For GaAlP2 (R3m), we look for the share of Ga replaced by In at which the band gap equals 1.471 eV within a tolerance of 0.010 eV. The answer is found by running PBE calculations in the unnamed code at several settings. Because runs are possible only at 0, 33.3, 66.7 and 100 %, any setting outside this list lies beyond what the data set can address.

The initial run is made at 0 % and gives 1.611 eV. The search began at one end of the settings, where the result turned out too high. Only one direction was left open after that, and the following run, at 66.7 %, gave 1.476 eV. This is within the tolerance of the target, so the search ended here after two runs.